A target volume per atom among crystals of space group P4/nmm

This record follows a search through 9 crystals of space group P4/nmm for a volume per atom of 16.7 Å³, within 0.4 Å³. Each candidate is calculated in turn with PBE, using the unnamed code.

The table below gives the mean atomic mass of every candidate, which is known beforehand.

```
candidate,mean atomic mass (u)
BiHS,80.68
TmCuAs2,95.58
CaCdPF,50.62
DyTiSi,79.48
FeAuSeO,86.95
LaAgBiSb,144.38
YCuAs2,75.57
NaSrInHg,106.50
TiAl,37.42
```

Earlier results for crystals of space group P4/nmm show that those with a higher mean atomic mass mostly have a larger volume per atom. This guides the choice of the next candidate.

The first candidate is CaCdPF, whose volume per atom comes out at 18.9 Å³. The value is too high, which points to a lower mean atomic mass. The next choice, TiAl at 37.42 u, yields 16.5 Å³. So this is the crystal that was looked for, and no further candidates need to be checked.